## Search for a target elastic constant C11 among crystals of space group I4_1/a

This section identifies which of 12 crystals of space group I4_1/a has an elastic constant C11 of 70 GPa, within 5 GPa. The elastic constant C11 is calculated for one candidate at a time with PBEsol in the unnamed code. From earlier calculations, the candidates have the following values of formation energy.

| candidate | formation energy (eV/atom) |
|---|---|
| HfGeS4 | −0.8579 |
| CaWO4 | −2.7021 |
| HfGeSe4 | −0.6313 |
| WPbO4 | −1.9450 |
| WPbS4 | −0.3887 |
| WPbSe4 | −0.1735 |
| MgMoO4 | −2.2778 |
| NbO2 | −2.6155 |
| Li4PH | −0.5340 |
| CaWS4 | −0.9010 |
| BaWO4 | −2.6997 |
| Li4AsH | −0.5339 |

For crystals of space group I4_1/a, previous results show a lower elastic constant C11 in most cases where the formation energy is higher. This relation directs the search.

The search begins with NbO2, whose elastic constant C11 comes out as 372 GPa. Since the result is too high, WPbSe4 is chosen next for its higher formation energy (−0.1735 eV/atom). Its calculation yields 60 GPa. By a linear estimate, the target corresponds to a formation energy of about −0.2518 eV/atom. WPbS4, whose formation energy of −0.3887 eV/atom is nearest among the remaining candidates, yields 66 GPa. This crystal is therefore the one sought, and the search ends.